We want the minimum direct gap of Ba2TiSnO6 (P4/mmm) at 2.84 eV, within 0.02 eV. Calculations with PBE in GPAW tell us which biaxial strain in the (001) plane achieves this. The answer has to come from a fixed set of settings, because runs are possible only at -3, -2, -1 and 0 %.

Our first setting is 0 %. It gives 2.60 eV. Our first choice is the setting at one end of the range, and the result is too low. Only one side is left to search. We continue with −2 %, which gives 2.83 eV. This is within the tolerance, so the search stops here.